Aim: find which of 9 crystals that contain fluorine has a minimum direct gap of 2.023 eV, within 0.100 eV. The minimum direct gap is calculated with HSEsol in the unnamed code, one candidate at a time. The structures used here come from a relaxation with PBE. That step came first.

The candidates, with their known mean atomic mass:

```
candidate  structure  mean atomic mass (u)
CsCaLiF4      P4/mmm                    37
CaClF         P4/nmm                    32
Na4LiF5       I4/mmm                    19
La4N3F3         P2/m                    65
CsLiCdF4      P4/mmm                    47
ZnPtF6           R-3                    47
SrClF         P4/nmm                    47
CsLiZnF4      P4/mmm                    40
BaClF         P4/nmm                    64
```

Earlier results for crystals that contain fluorine show a trend. Those with a higher mean atomic mass mostly have a smaller minimum direct gap. This guides the choice of candidates.

Start with Na4LiF5. The run gives 8.141 eV.

This is too high. The next choice is La4N3F3, whose mean atomic mass is higher, at 65 u. It gives 2.036 eV.

It matches 2.023 eV within the tolerance. The search ends with this crystal.